The question is at which pressure the lattice parameter c of CuPt (R-3m) reaches 12.8150 Å, within 0.0060 Å. It is answered by r2SCAN calculations in GPAW 26.7.0. The runs are restricted to 0, 1.5, 3 and 6 GPa.

The search is started at 0 GPa, where 12.8435 Å results. Because pressure usually shortens the lattice parameters, a value that is too high indicates on which side the next setting should lie. The setting 3 GPa was taken and yielded 12.7807 Å. The linear estimate from the last two runs is about 1.4 GPa. At 1.5 GPa, the closest setting available, 12.8114 Å is obtained. This result is accepted, as it falls within the tolerance of the target. The search required three runs.

For reference, all runs are collected below in the order in which they were made.

| pressure (GPa) | c (Å) |
|---|---|
| 0 | 12.8435 |
| 3 | 12.7807 |
| 1.5 | 12.8114 |